Hf3TiW8 (R3m): setting the volume per atom by strain along [0001] under uniaxial stress

This brief seeks the strain along [0001] under uniaxial stress that brings the volume per atom of Hf3TiW8 (R3m) to 17.63 Å³ within 0.01 Å³, using PBEsol in SIESTA. Calculations are restricted to -1.6, -0.8, 0, +0.8 and +1.6 %, with no values in between.

A first run at 0 % yields 17.74 Å³.

So far the value is too high. It is known that stretching a crystal usually gives it more volume. Accordingly, -1.6 % is tried next and gives 17.63 Å³. That is close enough to 17.63 Å³, and the search finishes here.